# Screening crystals of space group Amm2 for a chosen formation energy

The task is to find which of 11 crystals of space group Amm2 has a formation energy of -0.4063 eV/atom, within 0.0700 eV/atom. The formation energy is calculated one candidate at a time with PBEsol in ABINIT. From earlier calculations, the mean nearest-neighbour distance of each candidate is already known:

| candidate | mean nearest-neighbour distance (Å) |
|---|---|
| Sn2Pb6Te5Se3 | 3.0756 |
| Y3BiSeSO4 | 2.4033 |
| Cs2CuAuO4 | 2.1198 |
| KNbS3 | 2.4769 |
| MgV2O6 | 1.7499 |
| NaLiTa2O6 | 1.9707 |
| RbNbO3 | 2.0804 |
| MgTaVO6 | 1.7901 |
| RbNbSe3 | 2.6257 |
| TaVIn2O8 | 1.8256 |
| RbNbS3 | 2.5006 |

A helpful pattern from earlier work on crystals of space group Amm2 is that those with a larger mean nearest-neighbour distance mostly have a higher formation energy. We can use that to decide which candidate to try.

The first candidate is NaLiTa2O6, and its formation energy comes out at -2.6952 eV/atom. The value is too low. Going to a larger mean nearest-neighbour distance leads to Sn2Pb6Te5Se3 at 3.0756 Å, which gives -0.4028 eV/atom. That is close enough to -0.4063 eV/atom, so the search stops with this crystal.